The aim here is to find the biaxial strain in the (010) plane at which Al2GaInO6 (Cm) attains a volume per atom of 11.69 Å³, to within 0.05 Å³. The answer comes from calculations with PET-OMat-S, run in UPET 0.3.1. Calculations are available only at the following settings: -3, -1.5, 0, +1.5 and +3 %.

The first run, at 0 %, gives 11.15 Å³.
It is well established that stretching a crystal usually gives it more volume. As the current result was too low, the setting +1.5 % was the sensible next choice, and it returned 11.40 Å³.
Drawing a straight line through the last two points places the target near +3.2 %. The run is made at +3 %, the nearest possible setting, and returns 11.66 Å³.
The value is acceptably close to 11.69 Å³, and no further runs are required.